**On the dependence of the density of MgZnTe2 (P3m1) on share of Te replaced by Se**

For MgZnTe2 (P3m1), we seek the share of Te replaced by Se that brings the density to 4.636 g/cm³, allowing a deviation of 0.020 g/cm³. The values come from UPET calculations with PET-OMat-S+D3(BJ). Calculations are available at 0, 16.7, 66.7, 83.3 and 100 % and at no other settings.

At 100 %, the starting point, the result is 4.233 g/cm³. Since the first run sat at a limit of the range and undershot, the remaining candidates all lie on one side. Of these, 83.3 % comes next, with a result of 4.344 g/cm³. Drawing a straight line through the two latest points, one expects the target at roughly 39 %. At 16.7 %, the nearest setting available, the calculation gives 4.624 g/cm³. The target of 4.636 g/cm³ is thereby met within the tolerance, after three runs in all.